## Which of the crystals that contain zinc has the wanted volume per atom

Here is a search problem. Which of these 15 crystals that contain zinc has a volume per atom of 31.076 Å³ to within 0.900 Å³? We answer it with VASP at the PBEsol level, one candidate after another. To guide the choice, we use the mean atomic mass, which is known for all candidates:

```
candidate     structure  mean atomic mass (u)
ZnWSe4             Pnc2                  94.2
Zn2SeS            P-4m2                  60.4
ZnCd2O3            C2/m                  56.4
Mg4ZnO5            I4/m                  24.3
Zn6Te5Se             C2                  92.4
ZnCdO2             R-3m                  52.4
ZnHgO2            P-4m2                  74.5
HfZn4SiO8           I-4                  42.6
Zn4TeS3           P-4m2                  60.7
RbK3ZnP2            R3m                  47.2
Zn2Be2Te2SeS       P3m1                  64.4
ZnCr2O4        I4_1/amd                  33.3
ZnCd3Te3Se          R3m                 108.0
ZnFeCo4O8           R3m                  34.6
MgZnAg6          P4/mmm                  92.1
```

Earlier results for crystals that contain zinc show that those with a higher mean atomic mass mostly have a larger volume per atom. We use this to guide the choice.

First up is Zn2Be2Te2SeS, with a result of 21.611 Å³. This is too low, so a crystal with a higher mean atomic mass is chosen next: ZnWSe4, with a mean atomic mass of 94.2 u. It gives 20.910 Å³. Contrary to what we expected, ZnWSe4 is further from the target. Clearly, more than the mean atomic mass matters. Being below the target, the result points to a higher mean atomic mass. For ZnCd3Te3Se (mean atomic mass 108.0 u), the calculation gave 31.094 Å³. So this crystal is the one we were looking for.